### Finding the pressure at which K (bcc) reaches a target lattice parameter a

We look for the pressure at which K (bcc) has a lattice parameter a of 4.882 Å. A difference of 0.030 Å is allowed. The runs use PBE+D3(BJ) in Quantum ESPRESSO. The choice is limited to 0, 1, 2 and 3 GPa. A run at a setting in between is not possible.

The first run, at 2 GPa, gives 4.696 Å. From physics we know that pressure usually shortens the lattice parameters. The current value is too low, so we move to 1 GPa. The result is 4.873 Å. The result lies within the tolerance of the target value. We stop.